Here I determine, with PBE calculations in Quantum ESPRESSO 7.5, the pressure at which Ca (fcc) has a density of 1.660 g/cm³ within 0.020 g/cm³. My calculations cover 0, 1, 2 and 4 GPa and nothing else.

At 0 GPa, the first result is 1.578 g/cm³.

The last result was too low. Since pressure raises the density, the target lies toward 1 GPa, and that run gave 1.664 g/cm³. This result is within the tolerance, which ends the search after two runs.